At which biaxial strain in the (0001) plane does the mean nearest-neighbour distance of VPtSi (P6_3/mmc) come to 2.4942 Å, within 0.0010 Å? The question is addressed by calculations with PBEsol, carried out in VASP 6.6.1. Runs can be carried out at -1.5, -0.75, 0, +0.75 and +1.5 %, and at no other settings.

The search begins at +0.75 %, where the result is 2.5059 Å. As the result is too high and stretching a crystal usually moves its atoms apart, the search moves to 0 %. That run gives 2.5000 Å. A straight line through the last two runs reaches the target at about -0.74 %. The nearest available setting is -0.75 %, which gives 2.4943 Å. With this value inside the tolerance, no further runs are needed.